The question here is at which biaxial strain in the (0001) plane the mean nearest-neighbour distance of Si (R-3) reaches 2.346 Å, within 0.001 Å. We answer it with calculations using r2SCAN in GPAW. Keep in mind that runs exist for -2, -1, 0, +1 and +2 % only.

The first run, at 0 %, gives 2.355 Å.
We know that stretching a crystal usually moves its atoms apart. With the value too high, the next run uses -2 % and gives 2.342 Å.
A linear estimate from the last two runs puts the target near -1.4 %. We use the closest available setting, -1 %, and get 2.348 Å.
No setting reaches the target. The neighbouring settings -2 % and -1 % give results on either side of 2.346 Å, but neither is within the tolerance. The closer one is -1 %, with 2.348 Å. A straight line between the two results reaches 2.346 Å at about -1.3 %.

The runs described so far are summarised below, in the order in which they were made.

| strain (%) | mean nearest-neighbour distance (Å) |
|---|---|
| 0 | 2.355 |
| -2 | 2.342 |
| -1 | 2.348 |